### Which biaxial strain in the (100) plane brings VW3Si6Ge2 (Cm) to the wanted strain normal to the plane

To find the biaxial strain in the (100) plane at which the strain normal to the plane of VW3Si6Ge2 (Cm) comes to -0.4 % (within 0.1 %), I did a series of PBEsol calculations with VASP. The setup allows runs at -2, -1, +1 and +2 %, but not at any other setting.

Starting at +2 %, the calculation gave -0.7 %. With the current value too low, and given that a crystal that is stretched in a plane usually gets thinner across it, the sensible next step was -1 %. It produced 0.4 %.

Drawing a straight line through the last two results puts the target near +1.2 %, so I went to the closest setting, +1 %, and got -0.4 %. This lands close enough to the target of -0.4 %, and the search ended after three runs.

For reference, here are all of these runs in a table, in the order they were done.

| strain (%) | normal strain (%) |
|---|---|
| 2 | -0.7 |
| -1 | 0.4 |
| 1 | -0.4 |